### Density of states near the Fermi level of MgZn2 (C2/c) as a function of thickness of a film with (001) faces

Calculations with PBEsol in GPAW are used to locate the thickness of a film with (001) faces at which the density of states near the Fermi level of MgZn2 (C2/c) equals 0.451 states/eV per atom to within 0.009 states/eV per atom. Runs are available only at 4.8, 7.2, 9.6 and 12.1 Å.

Run 1 at 7.2 Å: 0.315 states/eV per atom. The value falls short of the target. With a single point the direction is unknown, so the next run is at 9.6 Å, giving 0.279 states/eV per atom. The direction was wrong. A run at 4.8 Å, on the opposite side, gives 0.450 states/eV per atom. The run at 4.8 Å gives 0.450 states/eV per atom, which meets the target. In total, three runs were needed.